We look for the biaxial strain in the (001) plane that brings the volume per atom of GeO2 (rutile) to 9.47 Å³, with a tolerance of 0.01 Å³. Each run uses r2SCAN in VASP 6.6.1. Only the settings 0, +0.5, +1 and +1.5 % are available for runs.

The first run, at 0 %, gives 9.41 Å³. The current value is too low. From physics we know that stretching a crystal usually gives it more volume, so +1 % is the sensible next choice. It yields 9.54 Å³. A straight line through the last two runs reaches the target at about +0.46 %. The nearest available setting is +0.5 %, which gives 9.48 Å³. With this result the search is complete.